The question was at which pressure the band gap of BaZrN2 (P4/nmm) would come to 1.409 eV, with a tolerance of 0.009 eV. Calculations with rSCAN in Quantum ESPRESSO were used to answer it. Structural relaxation had been carried out earlier with r2SCAN, and the relaxed structures were used as given. Runs were limited to 0, 4, 8, 12 and 16 GPa, and the answer was sought among these settings only.

The first run, at 0 GPa, gave 1.459 eV. The first result, obtained at the end of the available range, was too high. Only one direction was left to search, and 8 GPa was tried next. It gave 1.363 eV. A straight line through the last two runs reached the target at about 4.2 GPa. The nearest available setting was 4 GPa, which gave 1.410 eV. The value fell within the tolerance around the target of 1.409 eV, which ended the search.